Take Zn2GaCuSe4 (R3m). Which biaxial strain in the (0001) plane gives it a volume per atom of 24.007 Å³, to within 0.040 Å³? We'll find out by running MACE-MPA-0 in MACE. Runs are possible at -1, 0, +1 and +2 %. That's the full list.

Start with 0 %. It comes out at 23.706 Å³.
The last value was too low. We know stretching a crystal usually gives it more volume. That tells us the side to search. +2 % is next, and it gives 24.273 Å³.
Put a straight line through those two points. The target sits at roughly +1.1 %. We run +1 %, the nearest setting, and get 23.995 Å³.
That is inside the tolerance. We end the search after three runs.